## A search over crystals that contain aluminium for a given maximum zone-centre phonon frequency without LO shift

We want to find, among 11 crystals that contain aluminium, one with a maximum zone-centre phonon frequency without LO shift of 375.9 cm⁻¹, give or take 20.0 cm⁻¹. I calculate the maximum zone-centre phonon frequency without LO shift with PET-OMat-S in UPET for one candidate after the other. The table below lists the mean nearest-neighbour distance for each candidate, taken from earlier calculations.

| candidate | mean nearest-neighbour distance (Å) |
|---|---|
| Al4Ga3As2N5 (R3m) | 2.0646 |
| AlGaSbP (Pmm2) | 2.4909 |
| AlIn4Sb5 (R3m) | 2.8158 |
| Al2PdSi2 (P-3m1) | 2.4952 |
| TiAl3 (P4/mmm) | 2.8114 |
| AlIn2Sb2N (P3m1) | 2.4040 |
| Al4Ni2AgRu (R-3m) | 2.5290 |
| GaAlP2 (P-4m2) | 2.3833 |
| Al5Cu4Pt (C2/m) | 2.4791 |
| Sc3Al3Ga2Ni (P-62m) | 2.6301 |
| ScAlInN3 (I4mm) | 2.0857 |

The choice was guided by earlier results for crystals that contain aluminium, where those with a larger mean nearest-neighbour distance mostly had a lower maximum zone-centre phonon frequency without LO shift.

The first calculation, for AlIn4Sb5, gave 293.4 cm⁻¹.

The result lies below the target. The next candidate was Sc3Al3Ga2Ni, with a smaller mean nearest-neighbour distance of 2.6301 Å, and it gave 354.1 cm⁻¹.

Drawing a straight line through the last two results, the target should lie near a mean nearest-neighbour distance of 2.5634 Å. The closest remaining candidate is Al4Ni2AgRu (2.5290 Å), which gave 317.1 cm⁻¹.

Against the rule of thumb, Al4Ni2AgRu took the result further from the target. So the mean nearest-neighbour distance is only part of the picture, and the search continues. Since the result is below the target, I moved to a smaller mean nearest-neighbour distance and took Al5Cu4Pt (2.4791 Å), which gave 369.0 cm⁻¹.

That matches the target of 375.9 cm⁻¹ within the tolerance, so this is the crystal I was looking for. It took four runs to find it.